Using GPAW 26.7.0 with GLLB-SC, we change the biaxial strain in the (001) plane for ZrSiO4 (I-4m2) until its minimum direct gap lies within 0.005 eV of 6.093 eV. All crystal structures had been relaxed with PBE before these calculations. No setting other than -3.6, -2.4, -1.2 and 0 % can be run.

The first run, at -2.4 %, gives 6.046 eV.

The value is too low, and with only one run the direction is open, so a second run is made at 0 %. Result: 6.108 eV.

The target lies between the results at -2.4 % and 0 %, so the next run is at -1.2 %: 6.096 eV.

The result is close enough to 6.093 eV, and the search ends here.

By interpolation, the setting for exactly 6.093 eV is about -1.27 %.

The table lists all runs described above in the order in which they were made.

| strain (%) | minimum direct gap (eV) |
|---|---|
| -2.4 | 6.046 |
| 0 | 6.108 |
| -1.2 | 6.096 |